Setting the mean nearest-neighbour distance of CsMgCl3 (P6_3/mmc) by variation of biaxial strain in the (0001) plane

The aim was to find the biaxial strain in the (0001) plane at which the mean nearest-neighbour distance of CsMgCl3 (P6_3/mmc) reached 2.7938 Å, within 0.0007 Å. This was determined by calculations with PBE in CP2K 2026.2. The calculations were restricted to -0.5, 0, +0.5 and +1 %, and no other settings were available.

The initial setting was +0.5 %, for which 2.7892 Å was obtained.

The current value was too low, and because stretching a crystal usually moves its atoms apart, the search turned to the side this implied. At +1 % the result was 2.7936 Å.

With 2.7936 Å at +1 %, the target of 2.7938 Å was met. In total, two runs were made.